Using the unnamed code with PBE, we search for the biaxial strain in the (001) plane at which the volume per atom of Zn3Ag3Ge2 (Pmm2) equals 17.41 Å³ to within 0.01 Å³. Keep in mind that runs are possible at 0, +0.8, +1.6 and +2.4 % and at no other settings.

We start with 0 % and obtain 17.24 Å³. The result is too low. Physics helps with the next choice here: stretching a crystal usually gives it more volume. Following this, we move to +0.8 %, which gives 17.34 Å³. Fitting a straight line to the last two points, we expect the target at roughly +1.36 %. The closest available choice, +1.6 %, yields 17.41 Å³. This value is close enough to the target, so the search is finished.